For BaMg2Sb2 (P-3m1), the pressure is varied until the band gap reaches 0.766 eV within 0.006 eV. All runs use PBEsol in VASP 6.6.1. Only the settings 0, 1.5, 3 and 4.5 GPa are supported for runs.

At 0 GPa, the first run yields 0.807 eV. With the first run at an end of the range and its value too high, only one direction is left to explore. The workflow continues with 1.5 GPa: 0.777 eV. The last step went the right way but not far enough. The next run goes further, to 4.5 GPa, and gives 0.711 eV. With the target bracketed by 1.5 GPa and 4.5 GPa, the search continues at 3 GPa, which gives 0.749 eV. Between 1.5 GPa and 3 GPa the result passes the target of 0.766 eV, but both values stay outside the tolerance and no further setting is available. The best result is 0.777 eV, at 1.5 GPa. A straight line through the two results reaches the target at about 2.1 GPa.

All runs from the steps above are collected in the following table in chronological order.

```
pressure (GPa)  band gap (eV)
0                       0.807
1.5                     0.777
4.5                     0.711
3                       0.749
```